**Matching a set band gap across crystals of space group R-3m**

Among 12 crystals of space group R-3m, one with a band gap of 4.30 eV is sought. The tolerance is 0.10 eV. Calculations run one by one with GPAW 26.7.0 and PBE0@PBE. Relaxation of the structures was done separately, with PBEsol.

The mean atomic mass of each candidate is already known. The table lists it.

| candidate | mean atomic mass (u) |
|---|---|
| KYTe2 | 95.8 |
| CsYTe2 | 119.3 |
| CdCN2 | 38.1 |
| MgPbSe2 | 97.4 |
| CdGeN2 | 53.3 |
| RbYTe2 | 107.4 |
| GaAlN2 | 31.2 |
| KLaSe2 | 84.0 |
| NaSbSe2 | 75.7 |
| NaRhO2 | 39.5 |
| CsLuF4 | 64.0 |
| CsICl2 | 82.7 |

The choice of candidate follows a rule for crystals of space group R-3m. In earlier results, a higher mean atomic mass mostly came with a smaller band gap.

1. The search starts with CsICl2. The result is 4.06 eV.
2. The value is too low. The search moves to a lower mean atomic mass. For NaSbSe2, with 75.7 u, the result is 1.85 eV.
3. The step to NaSbSe2 went the wrong way. The rule of thumb does not always hold. The mean atomic mass is one factor among others. A result that is too low calls for a lower mean atomic mass. The candidate NaRhO2 has 39.5 u. It yields 3.81 eV.
4. A result that is too low calls for a lower mean atomic mass. The candidate GaAlN2 has 31.2 u. It yields 4.36 eV.

This result meets the target of 4.30 eV. The search ends with this crystal.